The mean nearest-neighbour distance of crystals of three elements: looking for a match

Using PET-OMat-S in UPET, we calculate the mean nearest-neighbour distance of 12 crystals of three elements, one at a time, until we find one at 3.42 Å within 0.06 Å. The following table gives the known mean atomic mass for every candidate.

```
candidate     structure  mean atomic mass (u)
InAgSe2          P4/nmm                  95.2
Ba3Te2Se           P3m1                 124.4
AlGa7Sb8          P-4m2                  93.1
Al5CuAg4          P-6m2                  63.0
Na3BN2           P2_1/c                  18.0
AlBN2              P3m1                  16.5
TiTaW2           P4/mmm                 149.1
Cd4HgTe5            I-4                 128.8
GaPb6Bi            R-3m                 190.2
MoSO       half-Heusler                  48.0
CuBi2O4          I4/mmm                  77.9
Mn2Fe2Co           I4mm                  56.1
```

We can use what earlier results tell us about crystals of three elements. In these, the ones with a higher mean atomic mass mostly also have a larger mean nearest-neighbour distance, and this steers the search. The first candidate is Mn2Fe2Co, and its mean nearest-neighbour distance comes out at 2.43 Å. The result is below the target. We therefore move to a higher mean atomic mass and try TiTaW2 (149.1 u), which gives 2.78 Å. That is too low, so next we take a crystal with a higher mean atomic mass: GaPb6Bi, whose mean atomic mass is 190.2 u. It gives 3.38 Å. This is the crystal that meets the target, found after three runs.